I search 14 crystals of three elements for an elastic constant C13 of 74 GPa, within 6 GPa. Each candidate gets its own SevenNet-0 calculation in SevenNet. The mean nearest-neighbour distance of each candidate is known from earlier calculations and appears in the table below.

| candidate | mean nearest-neighbour distance (Å) |
|---|---|
| Fe6Ge2B (P-62m) | 2.2854 |
| NiRuSn8 (I-4c2) | 2.7485 |
| Zn2TeS (P3m1) | 2.4584 |
| TiRuO4 (P-42_1m) | 1.9488 |
| TaSiC2 (P-4m2) | 1.9562 |
| Rb2Ba3Sr3 (R3m) | 4.2628 |
| PrAl2Ag2 (P4/nmm) | 2.7399 |
| MgSiP2 (I-42d) | 2.3395 |
| Ga2GeSe (I-42d) | 2.4917 |
| Hf2CO (P-3m1) | 2.2810 |
| LaFeGe (P-62m) | 2.7285 |
| TiTaCu2 (P-6m2) | 2.7183 |
| YSc2N3 (P-3m1) | 2.3089 |
| TaNb2P3 (P-3m1) | 2.5313 |

The choice follows a trend from earlier results for crystals of three elements: a larger mean nearest-neighbour distance mostly comes with a lower elastic constant C13.

First comes TaNb2P3. Its elastic constant C13 is 170 GPa. The value is too high. Next is NiRuSn8, with a larger mean nearest-neighbour distance of 2.7485 Å, and it gives 51 GPa. The linear estimate from the last two results points to a mean nearest-neighbour distance of about 2.7065 Å. TiTaCu2 is nearest among those left, with 2.7183 Å, and comes out at 113 GPa. That is too high, so I take a crystal with a larger mean nearest-neighbour distance next: PrAl2Ag2, whose mean nearest-neighbour distance is 2.7399 Å. It gives 70 GPa. This lies within the tolerance, so the search ends with this crystal after four runs.